### Tuning the lattice parameter c of ScInN2 (C2/m) by share of In replaced by Al

The aim is to find the share of In replaced by Al at which the lattice parameter c of ScInN2 (C2/m) reaches 5.28 Å, within 0.02 Å. Calculations with PBEsol in VASP answer this. Calculations could be carried out at 0, 33.3, 66.7 and 100 % and at no other settings.

The starting point is 33.3 %. It gives 5.46 Å. The value is too high. A single run cannot show the trend, so we also run at 0 %. That gives 5.59 Å.

The last two runs suggest, on a straight line, a setting of about 79 %. The closest available choice is 66.7 %, which gives 5.37 Å. A linear estimate from the last two points puts the target near 94 %. We run at 100 %, the closest setting available. The result is 5.27 Å. The result falls within the tolerance. In total, the search took four runs.